Among 9 crystals of space group P6_3/mmc, the search is for a crystal with a band gap of 3.62 eV, within 0.04 eV, and the candidates are taken one by one and calculated with r2SCAN using GPAW. The calculations start from crystal structures that had already been relaxed with PBE.

Each candidate's mean atomic mass is available beforehand and is given in the following table.

\begin{tabular}{lr}
\hline
candidate & mean atomic mass (u) \\
\hline
CaReH9 & 21.40 \\
LiCuPb & 92.56 \\
ZrAs & 83.07 \\
K3Sb & 59.76 \\
Li3Bi & 57.45 \\
Pd2Si & 80.31 \\
Li3P & 12.95 \\
Li3Sb & 35.65 \\
Li3As & 23.94 \\
\hline
\end{tabular}

For crystals of space group P6_3/mmc, earlier results indicate that a higher mean atomic mass mostly comes with a smaller band gap. This relation is used to direct the search.

The first crystal calculated is K3Sb, which gives 0.76 eV. With the value too low, the next choice is CaReH9, which has a lower mean atomic mass of 21.40 u and gives 3.62 eV. With this result, the crystal in question is identified as the one that was sought, after two runs in total.